The aim of this part was to find the strain along [010] under uniaxial stress at which the transverse strain of CdAg2SiSe2S2 (C2) reached 0.703 %, within 0.070 %. To answer this, calculations were run with PBEsol in VASP. Because runs were possible at -1.6, -0.8, +0.8 and +1.6 % only, the search was restricted to this set of settings.

A first run was made at +1.6 %. It gave -0.658 %.

At this point the value was too low. From physics, a crystal that is stretched in one direction usually shrinks across it. Following this, +0.8 % was run next and gave -0.329 %.

A linear estimate from the last two runs put the target at about -1.71 %. The closest setting available was -1.6 %, and the run there gave 0.656 %.

As this was close enough to 0.703 %, the search was finished.